Finding the pressure that gives VW4N5 (I4/m) the wanted lattice parameter a

Using PBEsol in VASP, we looked for the pressure at which the lattice parameter a of VW4N5 (I4/m) comes to 6.818 Å, allowing a deviation of 0.002 Å. The available runs are restricted to 0, 1.5, 3 and 4.5 GPa, and intermediate settings were not computed.

A first calculation at 3 GPa yields 6.828 Å. So far the result is too high. Because pressure usually shortens the lattice parameters, the search continued with 4.5 GPa and obtained 6.817 Å. This is within the tolerance, which ends the search after two runs. To reach exactly 6.818 Å, the interpolated setting would be about 4.36 GPa.